This workflow searches 12 crystals of space group Cm that contain selenium for one whose Young's modulus equals 35 GPa to within 1 GPa, calculating candidates one after another with SevenNet-0 in SevenNet.

For each candidate, the volume per atom is known from previous calculations. The values are as follows.

| candidate | volume per atom (Å³) |
|---|---|
| Al2Se2S | 24.656 |
| Hg5Se2S3 | 28.544 |
| Zr4Se3S5 | 24.959 |
| Cd3Hg3Se2S4 | 27.901 |
| Hg5Te3Se2 | 34.524 |
| MgCd4Se2S3 | 21.526 |
| Ag2HgSiTe2SeO | 26.805 |
| TiCu4GeSe6 | 22.262 |
| MgCd4HgSe3S3 | 27.707 |
| Ga2Se2S | 24.892 |
| MgZn2CdSe4 | 25.997 |
| In2Se2S | 30.373 |

The choice is guided by earlier results for crystals of space group Cm that contain selenium, where the Young's modulus is mostly lower when the volume per atom is larger.

For Ag2HgSiTe2SeO, the first crystal calculated, the Young's modulus is 20 GPa. Since the result lies below the target, a crystal with a smaller volume per atom is taken next: TiCu4GeSe6, at 22.262 Å³, which gives 35 GPa. The result matches the target of 35 GPa within the tolerance, so the search stops with this crystal.